# Setting strain along [001] under uniaxial stress to reach a chosen transverse strain in AlGa3As2P2 (Cm)

This brief records a search for the strain along [001] under uniaxial stress that brings the transverse strain of AlGa3As2P2 (Cm) to -0.16 %, to within 0.04 %, using PET-OMat-S+D3(BJ) as implemented in UPET. Calculations are available only at the following settings: -1.5, -0.75, +0.75 and +1.5 %.

The first run, at -1.5 %, gives 0.37 %.
At this stage the result is too high. It is known that a crystal that is stretched in one direction usually shrinks across it. The search therefore moves to +0.75 %, where the value is -0.19 %.
This lies within the tolerance, and the search ends here.
By interpolation, a value of precisely -0.16 % corresponds to roughly +0.629 %.